## Search among crystals of three elements for a wanted Fermi velocity

The aim is to identify, among 11 crystals of three elements, one with a Fermi velocity of 3.090 ×10⁵ m/s (within 0.400 ×10⁵ m/s), calculating candidates one after another with RPBE in Quantum ESPRESSO. Structural relaxation had been carried out separately with PBE, prior to the calculations reported here. The table that follows gives the mean atomic mass of each candidate, known in advance.

```
candidate  structure  mean atomic mass (u)
Fe2CoPd       P4/mmm                  69.3
Mg2ZnAg      Heusler                  55.5
ZnCu2Ag      Heusler                  75.1
Co2NiRu        P-6m2                  69.4
Mn2NCl          P3m1                  39.8
Hf2NiRu       P4/mmm                 129.2
Mn2ZnPd       P4/mmm                  70.4
LiIn2Ru      Heusler                  84.4
LaMgHg2      Heusler                 141.1
Mn2ZnCu       P4/mmm                  59.7
AlCo2Ni        P-6m2                  50.9
```

Since, for crystals of three elements, a higher mean atomic mass has mostly been found together with a higher Fermi velocity, this trend served as a guide for the choice.

For Hf2NiRu, the first candidate, the result is 4.002 ×10⁵ m/s. As the value is above the target, LiIn2Ru is chosen next for its lower mean atomic mass of 84.4 u, and it gives 6.325 ×10⁵ m/s. With LiIn2Ru, the result departs from the target instead of approaching it, so the mean atomic mass cannot be the only factor. As the value is above the target, Mn2ZnCu is chosen next for its lower mean atomic mass of 59.7 u, and it gives 2.952 ×10⁵ m/s. The search thus ends with this crystal, which meets the target within the tolerance.